To find the pressure that brings the volume per atom of Ti (bcc) to 16.301 Å³ within 0.040 Å³, runs with PBEsol in GPAW are made at several settings. Runs could be performed at 0, 1.5, 3 and 6 GPa and at no other settings.

Starting at 3 GPa, the value obtained is 16.126 Å³. Here the value was too low, and pressure lowers the volume per atom. The next setting chosen on that basis was 1.5 GPa, giving 16.327 Å³. Since this is within the tolerance of the target value, the search was complete after two runs.